Here's the question. At what biaxial strain in the (0001) plane does the strain normal to the plane of NiAgAsCl (R3m) reach -0.5 %, within 0.1 %? We answer it with PBEsol calculations in VASP. We can't pick any setting we like. We can run at -1.5, -0.75, +0.75 and +1.5 %, and only there.

The first run is at +1.5 %, and it gives -1.1 %. So far the value is too low. We know that a crystal that is stretched in a plane usually gets thinner across it. So the next setting is -0.75 %. It gives 0.5 %.

Put a straight line through those two points. The target sits at roughly +0.66 %. We run +0.75 %, the nearest setting, and get -0.5 %. This one is within the tolerance. So we are finished. It took three runs.